Which of 12 crystals that contain boron has a maximum zone-centre phonon frequency without LO shift of 1338.21 cm⁻¹, within 20.00 cm⁻¹? The maximum zone-centre phonon frequency without LO shift is calculated with rVV10 in the unnamed code, one candidate at a time.

The mean nearest-neighbour distance of each candidate is known from earlier calculations. The values are listed below.

| candidate | structure | mean nearest-neighbour distance (Å) |
|---|---|---|
| BN | Fmm2 | 1.45 |
| InBN2 | P-3m1 | 1.85 |
| Ga2B2AsN3 | Pmm2 | 1.73 |
| AlB3As2N2 | Pmm2 | 1.64 |
| B2TeC | R3m | 1.80 |
| BP | Fmm2 | 1.86 |
| BAs | P6_3/mmc | 1.96 |
| InB2PN2 | Cm | 1.65 |
| CrBN2 | P-6m2 | 1.67 |
| BN | zinc blende | 1.58 |
| AlBCS | P3m1 | 1.99 |
| InB2N3 | Fmm2 | 1.57 |

Earlier work on crystals that contain boron shows a trend. A larger mean nearest-neighbour distance mostly comes with a lower maximum zone-centre phonon frequency without LO shift. The next candidate is chosen with this in mind.

For InBN2, the first candidate, the maximum zone-centre phonon frequency without LO shift is 1048.39 cm⁻¹.

This is too low. So a crystal with a smaller mean nearest-neighbour distance is next: InB2N3, with a mean nearest-neighbour distance of 1.57 Å. It gives 1114.99 cm⁻¹.

Too low. The next candidate should have a smaller mean nearest-neighbour distance. BN (Fmm2), at 1.45 Å, gives 1326.37 cm⁻¹.

This is the crystal that was sought.